Among 11 crystals that contain aluminium, the search looks for one with a minimum direct gap of 1.26 eV, within 0.10 eV. Each candidate is calculated separately with vdW-DF-cx in SIESTA 5.4.2.

The following table lists the formation energy for each candidate, taken from earlier calculations.

| candidate | structure | formation energy (eV/atom) |
|---|---|---|
| AlAgSeS | I2_12_12_1 | −0.710 |
| Al3SbAs2 | P3m1 | −0.345 |
| LaYAl2S6 | R32 | −1.839 |
| La2AlInO6 | R-3 | −3.186 |
| LiHfAlPd | F-43m | −0.570 |
| LaYAl2Se6 | R32 | −1.369 |
| LiNbAlBiO6 | Pm | −2.533 |
| LaYAl2O6 | R32 | −3.664 |
| Al2InSbAs2 | P3m1 | −0.275 |
| AlCdSbSe | R3m | −0.382 |
| Y2ScAlN4 | Cmmm | −1.829 |

Earlier results for crystals that contain aluminium show that those with a higher formation energy mostly have a smaller minimum direct gap. The search uses this to choose the next candidate.

The first run, for LiNbAlBiO6, yields a minimum direct gap of 2.82 eV. The result lies above the target. Next is LaYAl2Se6, whose formation energy of −1.369 eV/atom is higher, and the calculation gives 0.73 eV. Drawing a straight line through the last two results places the target near a formation energy of −1.664 eV/atom. Next is Y2ScAlN4 (−1.829 eV/atom), which gives 0.37 eV. Contrary to the rule of thumb, Y2ScAlN4 lies further from the target, which shows that formation energy alone does not decide. The search goes on. To raise the result, the search moves to a lower formation energy, choosing LaYAl2S6 (−1.839 eV/atom). Its result is 1.30 eV. With this value inside the tolerance, the crystal is the one sought, and the workflow finishes after four runs.